**Picking, from crystals that contain strontium, a crystal with a chosen formation energy**

The task is to find, among 14 crystals that contain strontium, a crystal whose formation energy is -1.187 eV/atom within 0.100 eV/atom. Each candidate is computed in turn with r2SCAN in the unnamed code.

Here are the candidates together with their volume per atom, taken from earlier calculations.

| candidate | structure | volume per atom (Å³) |
|---|---|---|
| Sr2ZrSnO6 | P4/mcc | 13.596 |
| Sr3BiP | P-6m2 | 43.121 |
| BaSrGe2O6 | P4/mmm | 11.504 |
| SrTi2PbO6 | I-42m | 12.054 |
| Sr2LaRuO6 | R-3 | 14.780 |
| Sr2MgPd2 | C2/c | 25.778 |
| Sr2SiO4 | I4/mmm | 12.000 |
| Sr2HfSnO6 | Fm-3m | 13.659 |
| RbKBaSr5 | Amm2 | 63.374 |
| Sr4TeS3 | Pm-3m | 30.351 |
| NaSrIn3P4 | P-43m | 27.694 |
| Sr2TiGeO6 | Fm-3m | 11.434 |
| RbSrCO3F | P-6m2 | 16.604 |
| BaSrTa2O6 | P4/mmm | 13.397 |

Earlier results for crystals that contain strontium show that those with a larger volume per atom mostly have a higher formation energy. This guides the choice of the next candidate. We begin with RbSrCO3F and obtain -2.624 eV/atom. As the value falls short of the target, the next candidate should have a larger volume per atom. This is Sr4TeS3, at 30.351 Å³, which gives -2.290 eV/atom. To bring the value up, the next candidate has a larger volume per atom: Sr3BiP (43.121 Å³). It returns -0.944 eV/atom. Taken together, the results so far and the rule that guided the search place the wanted crystal at a volume per atom between 30.351 Å³ and 43.121 Å³. None of the untried candidates falls in that interval, so the search ends here without a match. The closest result was that of Sr3BiP, at -0.944 eV/atom.